Among 12 films with (11-20) faces, I looked for one with an electron affinity of 4.368 eV to within 0.040 eV. The calculations were done with r2SCAN+D3(BJ) in GPAW, one candidate at a time. I should mention that the geometries were relaxed with PBE before these calculations were done. From earlier calculations, the band gap of each candidate is already known. Here they are:

```
candidate	crystal structure	film	band gap (eV)
Ga2S3(11-20)	R-3c	6.2 Å	1.55
GaAlN2(11-20)	P3m1	4.8 Å	1.94
Ga4BiSbP2(11-20)	–	8 Å, Bi at the surface	1.20
GaIn2As3(11-20)	P3m1	4.3 Å	1.81
SiC(11-20)	wurtzite	9.3 Å, H-capped	3.28
Al5Ga5Sb4As6(11-20)	–	10 Å, Sb at the surface	0.65
Al2CS(11-20)	R3m	6.9 Å	1.43
ZnCdTe2(11-20)	R3m	9.0 Å	1.95
AlGaSbAs(11-20)	P3m1	8.5 Å	1.44
LiGaSe2(11-20)	R3m	8.1 Å	1.71
AlB2AsP2(11-20)	P3m1	8.7 Å	0.75
GaInAs2(11-20)	P3m1	6.3 Å	1.12
```

The choice was guided by earlier results for films with (11-20) faces, where those with a larger band gap mostly had a smaller electron affinity.

1. First came Al2CS(11-20). Its electron affinity came out at 3.557 eV.
2. That is too low, so the next candidate has a smaller band gap: AlB2AsP2(11-20), with 0.75 eV. It gave 4.577 eV.
3. A straight line through the last two results puts the target at a band gap of about 0.89 eV. Of the candidates left, GaInAs2(11-20) comes nearest, at 1.12 eV, and it gave 4.346 eV.

That matches the target of 4.368 eV within the tolerance, so this is the crystal I was looking for. It took three runs to find it.